Among 12 crystals that contain selenium, which one has a minimum direct gap of 0.6 eV (within 0.1 eV)? We compute candidates singly with HSE06@PBE in GPAW. Before these calculations, r2SCAN relaxes the crystal structures.

The candidates and their known mean atomic masses:

```
candidate     structure  mean atomic mass (u)
MgHgTeSe            R3m                107.87
Cd3HgSe2S2           Cm                 94.99
Mg2Cd4Se3S3        P3m1                 69.28
MgCdSeS            P3m1                 61.94
Zn4TeSe3           P3m1                 78.25
Sr2SeS           P4/mmm                 71.57
Mg2Cd2Te2SeS       Pmm2                 79.96
Zn3TeSeS           P3m1                 72.46
Ge6Te5Se             Cm                 96.06
PbSe          rock salt                143.09
Cs2SeBr6          Fm-3m                 91.58
SnSe2O6            Pa-3                 41.41
```

Earlier results on crystals that contain selenium guide the search. In that group, crystals whose mean atomic mass is higher mostly have a smaller minimum direct gap.

We start with MgCdSeS, which gives 2.6 eV. Too high, so we turn to a higher mean atomic mass and pick MgHgTeSe (107.87 u). The result is 1.0 eV. Since the value is too high, we choose PbSe, with a higher mean atomic mass of 143.09 u, and obtain 0.7 eV. This meets the target 0.6 eV, so this crystal is the one we look for. The search ends after three runs.